### Ru (hcp): setting the volume per atom by pressure

We look for the pressure that brings the volume per atom of Ru (hcp) to 13.15 Å³ (tolerance 0.01 Å³), calculating with PBEsol in Quantum ESPRESSO 7.5. Runs are only possible at the settings 0, 2, 4 and 6 GPa.

At 6 GPa, the calculation gives 13.08 Å³. So far the result is too low. It is known that pressure lowers the volume per atom, so 4 GPa is the next setting to try. It gives 13.15 Å³. This matches the target of 13.15 Å³ within tolerance. The search stops after two runs.